The task is to pick, from 8 films that contain iodine, a crystal whose electron affinity is 3.399 eV, give or take 0.070 eV. Each candidate is calculated in turn with LDA, using GPAW 26.7.0. Before these calculations, the crystal structures had been relaxed with r2SCAN. The table below lists the band gap of each candidate, known from earlier calculations.

| candidate | crystal structure | film | band gap (eV) |
|---|---|---|---|
| InI(100) | Cmcm | 4.7 Å | 2.1 |
| Ca2PI(11-20) | R-3m | 4.3 Å | 1.5 |
| Cs2TeI6(111) | Fm-3m | 13.4 Å | 1.4 |
| TlI(110) | CsCl type | 14.9 Å | 1.6 |
| CsTlICl(110) | P4mm | 13.7 Å | 2.9 |
| Cs2PdI6(100) | I4/mmm | 17.7 Å | 0.5 |
| BiSeI(010) | Pnma | 8.5 Å | 1.8 |
| CuI(110) | zinc blende | 19.0 Å | 1.3 |

Let us use what is already known about films that contain iodine. For these crystals, earlier results show that a larger band gap mostly comes with a smaller electron affinity, and this helps us decide which candidate to try.

We begin the search with BiSeI(010). The result is 4.260 eV. The result is above the target. Moving to a larger band gap leads to InI(100), whose band gap is 2.1 eV. The calculation gives 3.428 eV. This time the result is 3.428 eV for InI(100), and that meets the target. In total we needed two runs.